Among 13 crystals that contain gallium, we look for a minimum direct gap of 1.897 eV, within 0.200 eV, by computing one candidate at a time with r2SCAN in GPAW 26.7.0. We relax all crystal structures with PBE before these calculations. All candidates come with a known mean atomic mass, given in the following table.

```
candidate          mean atomic mass (u)
Ga2TeSe (Fmmm)                       87
GaCuSe2 (I-42d)                      73
GaIn2BiO6 (R3)                       60
AlGa5As6 (P3m1)                      69
Al4GaP5 (I-4)                        33
ScGaO3 (R32)                         33
AlGa2InO6 (P-3m1)                    38
GaBO3 (R-3c)                         26
AlGa2InO6 (R3)                       38
AlGaIn2S6 (P-6m2)                    52
ScGaInN3 (P3m1)                      45
Ga3InN4 (P-43m)                      48
AlGaIn2N4 (Cm)                       48
```

The choice of candidates follows a trend seen in earlier results for crystals that contain gallium. In these, a higher mean atomic mass usually comes with a smaller minimum direct gap.

AlGa2InO6 (P-3m1) comes first, with a calculated minimum direct gap of 2.604 eV. Since the result is too high, the next candidate has a higher mean atomic mass. Ga3InN4 (48 u) gives 1.290 eV. A linear estimate from the last two results places the target near a mean atomic mass of 43 u. The nearest remaining candidate, ScGaInN3 with 45 u, yields 2.020 eV. The crystal thus meets the target of 1.897 eV, and no further candidate is needed.